We ask at which strain along [010] under uniaxial stress the band gap of SiGe2SnO8 (Pm) reaches 1.60 eV, within 0.02 eV, and answer with PBE+D3 calculations in CP2K 2026.2. Before these calculations, we relax the crystal structures with PBEsol. We restrict the search to -4.5, -3, -1.5 and 0 %, since these are the only settings at which a run is possible.

We begin at −3 %, which gives 1.84 eV. That is too high, and one run does not show which way to go, so we try 0 %. It gives 1.61 eV. The result matches 1.60 eV within the tolerance, which ends the search.